Among 16 crystals that contain gallium, one with a band gap of 0.612 eV, within 0.100 eV, was sought. Candidates were calculated one after another with PBEsol in FLEUR MaX-R8.1. The calculations used structures relaxed beforehand with PBE.

The mean atomic mass of each candidate was already known and is listed below.

| candidate | structure | mean atomic mass (u) |
|---|---|---|
| AlGa2BiAs2 | I-4m2 | 88 |
| ScGa6InN8 | R-3m | 43 |
| GaInSbAs | P3m1 | 95 |
| NbGaC2 | P6_3mc | 47 |
| AlGa5P6 | P3m1 | 47 |
| Al2GaAsP2 | P3m1 | 43 |
| AlGaAg2O4 | P-3m1 | 47 |
| GaSn3 | Fm-3m | 106 |
| GaInBiI | P6_3mc | 130 |
| AlGaIn2O6 | P-6m2 | 42 |
| LaGaO3 | Imma | 51 |
| Al2GaN3 | P3m1 | 28 |
| TaGa2Ag | I4/mmm | 107 |
| SrLi3GaTe4 | P-43m | 77 |
| LiGa | Fd-3m | 38 |
| Ta3Ga2 | P4/mbm | 136 |

Among crystals that contain gallium, a higher mean atomic mass had mostly gone with a smaller band gap in earlier results. The search used this as a guide, within crystals that contain gallium only.

Candidate 1, GaInBiI, gave a band gap of 0.000 eV. Below target, so the search moved to a lower mean atomic mass: TaGa2Ag (107 u) gave 0.000 eV. Since the value fell short of the target, AlGa2BiAs2 was chosen for its lower mean atomic mass of 88 u. Its result was 0.000 eV. The result lay below the target. The next candidate, LaGaO3, had a lower mean atomic mass (51 u) and gave 3.125 eV. A straight line through the two latest results set the target near a mean atomic mass of 81 u, so SrLi3GaTe4, at 77 u, was calculated next. It gave 0.641 eV. The match was found here, after five runs.